Using PBEsol in VASP 6.6.1, we look for the biaxial strain in the (001) plane at which YIn4N5 (I4/m) reaches a strain normal to the plane of −0.89 %, allowing 0.10 % either way. Only a fixed set of settings is available for runs, namely -1.5, -0.75, +0.75 and +1.5 %.

Starting at +0.75 %, we get −0.63 %. So far the result is too high. The physics helps here: a crystal that is stretched in a plane usually gets thinner across it. Following that, we go to +1.5 %, which gives −1.24 %. So the target of −0.89 % is bracketed by two neighbouring settings, +0.75 % and +1.5 %, without either being close enough. The closest result is −0.63 %, for +0.75 %. A linear estimate between the two puts the crossing at about +1.07 %.